We search 13 crystals of three elements for a minimum direct gap of 1.17 eV, within 0.20 eV. Each candidate is calculated in turn with HSE06 in VASP 6.6.1. The crystal structures had been relaxed with PBEsol before these calculations.

We already know the mean atomic mass of every candidate. The values are listed here.

| candidate | structure | mean atomic mass (u) |
|---|---|---|
| LiAuCl2 | P4/mmm | 68.7 |
| ZrNiSn | half-Heusler | 89.5 |
| Ge2TeS | Cm | 76.2 |
| MgSnO3 | R-3 | 38.2 |
| ScGaN2 | R-3m | 35.7 |
| CuPN2 | I-42d | 30.6 |
| AgBiO2 | P4mm | 87.2 |
| CaAgSb | Pnma | 89.9 |
| Zr3TiO8 | P-4m2 | 37.5 |
| Si5Ge6Sn | C2 | 57.9 |
| MgGeO3 | C2/m | 29.0 |
| Al2AsP | R3m | 40.0 |
| Ca2ZnN2 | I4/mmm | 34.7 |

For crystals of three elements, a higher mean atomic mass mostly goes with a smaller minimum direct gap. The search uses this trend to pick candidates.

The search begins with ScGaN2, which gives a minimum direct gap of 4.28 eV.

Too high. The next candidate should have a higher mean atomic mass. AgBiO2, at 87.2 u, gives 1.51 eV.

This lies above the target. We therefore try CaAgSb, whose mean atomic mass is higher, at 89.9 u. Its result is 0.78 eV.

This is too low. So a crystal with a lower mean atomic mass is next: ZrNiSn, with a mean atomic mass of 89.5 u. It gives 1.23 eV.

This meets the target of 1.17 eV, so the search ends here.